### Selecting one of the crystals of space group Pm-3m that contain sulfur by its density

Which of 11 crystals of space group Pm-3m that contain sulfur has a density of 6.721 g/cm³, within 0.200 g/cm³? The density is calculated for one candidate at a time with PBE in VASP. Known values of mean atomic mass for all candidates:

| candidate | mean atomic mass (u) |
|---|---|
| Ca3SiS | 36 |
| Rb8Se3S | 79 |
| Lu4Se3S | 121 |
| Mg4SO3 | 22 |
| BaSr3S4 | 66 |
| Ba4Se3S | 102 |
| Mg3ZnS4 | 33 |
| BaCa3S | 58 |
| SnPb3S4 | 109 |
| Sr4SO3 | 54 |
| CaSn3S4 | 66 |

Earlier calculations on crystals of space group Pm-3m that contain sulfur show mean atomic masses and densities rising mostly together: a higher mean atomic mass tends to come with a higher density. The search relies on this. The search starts with Sr4SO3, which yields 4.321 g/cm³. The value is too low. Moving to a higher mean atomic mass, we take Ba4Se3S, whose mean atomic mass is 102 u, and obtain 4.719 g/cm³. The last result is below the target, so Lu4Se3S follows, whose mean atomic mass of 121 u is higher. It yields 9.303 g/cm³. A straight line through the two latest results reaches the target at a mean atomic mass near 110 u. SnPb3S4 has the closest mean atomic mass of the remaining crystals, 109 u, and yields 6.763 g/cm³. That matches the target of 6.721 g/cm³, and the search among the crystals stops here.